Calculations with LDA in CP2K serve to establish the pressure at which MgAlGaSe4 (I-4) attains a density of 4.37 g/cm³, within 0.02 g/cm³. The available runs are restricted to the settings 0, 1, 2 and 4 GPa.

A first calculation at 0 GPa gives 4.27 g/cm³.

It is known that pressure raises the density. With the present value too low, the appropriate next setting is 2 GPa, and it gives 4.47 g/cm³.

Drawing a straight line through the two most recent results gives about 1.0 GPa for the target. The run at 1 GPa, the nearest available setting, gives 4.37 g/cm³.

With this result the target of 4.37 g/cm³ is met within the tolerance, and the search ends.